# Finding the biaxial strain in the (0001) plane at which Ga3AlN4 (P3m1) reaches a target density

At which biaxial strain in the (0001) plane does the density of Ga3AlN4 (P3m1) reach 5.609 g/cm³, within 0.006 g/cm³? This question is answered by calculations with LDA in VASP. Calculations can be carried out only at the following settings: -0.5, 0, +0.5 and +1 %.

The run at 0 % serves as a starting point and gives 5.568 g/cm³. Because the current value is too low and stretching a crystal usually lowers its density, the setting is moved accordingly. The run at -0.5 % gives 5.610 g/cm³. This result lies within the tolerance of the target, and the search ends here.